### Selection from crystals that contain selenium by density

This search targets a density of 3.869 g/cm³, within 0.200 g/cm³, among 11 crystals that contain selenium. Each candidate is calculated separately with r2SCAN in VASP 6.6.1. The table lists each candidate with its known mean atomic mass.

```
candidate         mean atomic mass (u)
Cu3BiSe4 (C2/m)                   89.4
Zr5Se3S (Cm)                      80.6
Zn2Pb2Se3S (Pm)                  101.8
K8Se3S (Pm-3m)                    48.5
Pb2SeS3 (Fmm2)                    98.3
AuBiSe2 (R-3m)                   141.0
Cd2TeSe (P4/mmm)                 107.8
Zr3HfSe8 (P-4m2)                  90.3
CdPbSe2 (I4/mcm)                 119.4
Cd2TeSe (R-3m)                   107.8
VAg3Se4 (I-43m)                   86.3
```

Among crystals that contain selenium, previous calculations indicate that those with a higher mean atomic mass tend to have a higher density. The search uses this trend.

For Zr3HfSe8, the first candidate, the density comes out as 6.246 g/cm³.

Too high: the next candidate needs a lower mean atomic mass. K8Se3S, at 48.5 u, yields 2.188 g/cm³.

To raise the result, the search moves to a higher mean atomic mass with Zr5Se3S (80.6 u), which gives 6.141 g/cm³.

Outcome of the search: no match. The guiding rule and the data so far call for a mean atomic mass between 48.5 u and 80.6 u. No untried candidate lies in this window. Across three runs, the closest value, 2.188 g/cm³, was obtained for K8Se3S.